Target: minimum direct gap of PbS (rock salt) at 0.45 eV ± 0.01 eV. Variable: pressure. Method r2SCAN, program GPAW. Runs are available only at 0, 1.5, 3 and 4.5 GPa.

Start at 0 GPa. Result: 0.63 eV.

Result of the first run is above the target. That run already sat at the limit of the range, so the search can only move one way. 3 GPa gives 0.45 eV.

That meets the tolerance. No further runs needed.